This entry documents a search for the strain along [1-100] under uniaxial stress at which Si9Ge (R3m) attains a transverse strain of -0.220 % (tolerance 0.050 %), using Tersoff in LAMMPS 22 Jul 2025. Calculations are available only at the following settings: -2, -1, +1 and +2 %.

Starting at -1 %, the value obtained is 0.260 %.

As a crystal that is stretched in one direction usually shrinks across it, and the value obtained so far was too high, the search continued with +2 %. The result was -0.501 %.

A straight line through the last two runs reaches the target at about +0.9 %. The nearest available setting is +1 %, which gives -0.254 %.

As the result falls within the tolerance, the search is complete.